**Crystals of space group P2/m: selection by minimum direct gap**

The 12 crystals of space group P2/m considered here are calculated one at a time with optB88-vdW in SIESTA 5.4.2, until one gives a minimum direct gap of 0.437 eV within 0.030 eV.

The candidates and their known mean atomic masses are listed here.

```
candidate  mean atomic mass (u)
Pb4TeSeS2                 137.4
TiSi3O8                    21.7
HfSeS                      96.5
ZrHfS4                     66.3
Y6ScInN8                   50.3
PtSnS4                     73.7
GaCdS2Cl                   56.3
TaSbBr8                    94.2
ZrSeS                      67.4
Cd4SiSnO8                  51.7
BaSrP4O12                  30.0
ZnGaS2Cl                   46.9
```

For crystals of space group P2/m, earlier calculations indicate that the minimum direct gap is mostly smaller where the mean atomic mass is higher. The selection of candidates follows this trend.

The first candidate is HfSeS, with a minimum direct gap of 0.807 eV. With the result above the target, Pb4TeSeS2 follows, having a mean atomic mass of 137.4 u, which is higher. Its result is 0.454 eV. This crystal meets the target within the tolerance and is the one sought, found after two runs.